Finding the share of Cs replaced by Rb that gives CsF (rock salt) the wanted volume per atom

The question here is at which share of Cs replaced by Rb the volume per atom of CsF (rock salt) reaches 22.1 Å³, within 0.2 Å³. I answer it with calculations using PBEsol in VASP 6.6.1. The calculations can be set up at 0, 25, 50, 75 and 100 %, and at no other settings.

First run: at 50 %, the value is 24.5 Å³.

This is above the target. To see how the value responds, I run at 100 % as well and get 22.1 Å³. With this result inside the tolerance, the search is complete after two runs.